For GePbSeS (Pm), the aim is a mean nearest-neighbour distance of 2.6543 Å within 0.0006 Å. The biaxial strain in the (001) plane is varied, and each setting is calculated with rev-vdW-DF2 in VASP. The available settings for this search are -2.4, -1.2, 0, +1.2 and +2.4 %, so the answer has to be taken from these alone.

Starting at 0 %, we obtain 2.6480 Å.

The value is below the target. Since one run alone does not indicate the direction, we try +1.2 %, which gives 2.6449 Å.

A straight line through the last two runs reaches the target at about -2.4 %. The nearest available setting is -2.4 %, which gives 2.6544 Å.

This lies within the tolerance, which completes the search.